Here we look for a pressure that brings the density of Sn (I4_1/amd) to 7.68 g/cm³. The tolerance is 0.02 g/cm³. The runs use PBEsol in the unnamed plane-wave code. The calculations can be done at 0, 1, 2 and 3 GPa. No other settings are available.

Our first setting is 1 GPa. It gives 7.46 g/cm³.
With the value too low, we look to what we know: pressure raises the density. This points to 2 GPa, which gives 7.58 g/cm³.
A straight line through the last two runs reaches the target at about 2.8 GPa. The nearest available setting is 3 GPa. It gives 7.69 g/cm³.
The search ends here, after three runs, since this result meets the target within the tolerance.

The following table sums up the runs. Rows follow the order in which they were made.

| pressure (GPa) | density (g/cm³) |
|---|---|
| 1 | 7.46 |
| 2 | 7.58 |
| 3 | 7.69 |